We screen 13 films that contain cadmium for an ionisation energy of 5.74 eV, within 0.05 eV, calculating one candidate after another with r2SCAN in VASP.

From earlier calculations, the candidates have the following band gaps.

| candidate | crystal structure | film | band gap (eV) |
|---|---|---|---|
| Mg3Zn2CdO6(10-10) | P31m | 14.9 Å | 2.072 |
| CdPbSe2(10-10) | P6_3mc | 3.7 Å | 1.551 |
| Cd5Se2S3(100) | I-4m2 | 4.2 Å | 2.281 |
| MgCd2S3(100) | Pmn2_1 | 6.1 Å | 2.648 |
| CdSiTeC(11-20) | R3m | 5.8 Å | 0.891 |
| BeCdHgSe3(11-20) | P3m1 | 6.1 Å | 1.801 |
| CdSb2(100) | Pna2_1 | 5.7 Å | 1.309 |
| CdO(110) | zinc blende | 9.0 Å | 0.748 |
| Ga4CdBi4S(010) | R3m | 8.9 Å | 0.744 |
| Cd4Te2SeS(11-20) | R3m | 8.8 Å | 1.771 |
| Cs2MgCdBr6(10-10) | P-3m1 | 19.7 Å | 3.994 |
| ZnCd2Se2S(100) | I-4m2 | 10.5 Å | 1.829 |
| In4CdP4Se(11-20) | R3m | 6.3 Å | 1.028 |

Among films that contain cadmium, a larger band gap has mostly gone with a higher ionisation energy in earlier results. The search uses this as a guide. The search begins with Cs2MgCdBr6(10-10), at 6.11 eV. To lower the result, Cd5Se2S3(100) is chosen for its smaller band gap of 2.281 eV. It gives 6.00 eV. The result is too high. Next is ZnCd2Se2S(100), whose band gap is smaller (1.829 eV), giving 5.94 eV. Since the value exceeds the target, CdPbSe2(10-10) follows, with a smaller band gap (1.551 eV) and a result of 5.28 eV. A straight line through the last two points meets the target at a band gap of about 1.745 eV, so Cd4Te2SeS(11-20) (1.771 eV) is next. It gives 5.77 eV. The result is within tolerance, and the search ends with this crystal after five runs.